For LaSe (rock salt), the Fermi velocity depends on biaxial strain in the (001) plane. Which value gives 7.10 ×10⁵ m/s, within 0.01 ×10⁵ m/s? r2SCAN calculations in the unnamed code decide. Structure relaxation was done separately, with PBEsol. The choice of settings is fixed. Calculations can be done at 0, +0.5, +1 and +1.5 %, and at no other values.

The search begins at +0.5 %, with a result of 7.18 ×10⁵ m/s. The result is too high. One run says nothing about direction. So 0 % is tried. The result is 7.26 ×10⁵ m/s. Draw a straight line through the last two results. It hits the target at about +1.00 %. We run the nearest setting, +1 %, and get 7.10 ×10⁵ m/s. It meets the tolerance. In total the search took three runs.

Below, the same runs are shown as a table, from first to last.

```
strain (%)	mean Fermi velocity (×10⁵ m/s)
0.5	7.18
0	7.26
1	7.10
```